Goal: find the share of Y replaced by Hf at which YB2 (P6/mmm) has a transverse speed of sound of 4.88 km/s, within 0.05 km/s. We use PBEsol calculations in VASP 6.6.1. The data set covers 0, 33.3, 66.7 and 100 % and no other settings.

First run: at 33.3 %, 5.22 km/s.

This is too high. One run does not show which way to go, so a second run is made at 66.7 %. It gives 4.98 km/s.

This is closer, but not close enough. We go further, to 100 %. The result is 4.72 km/s.

No available setting works. 66.7 % gives a result on one side of 4.88 km/s and 100 % on the other. They are neighbours. Both miss the tolerance. The nearest result is 4.98 km/s, from 66.7 %. Interpolating between the two gives about 80 %.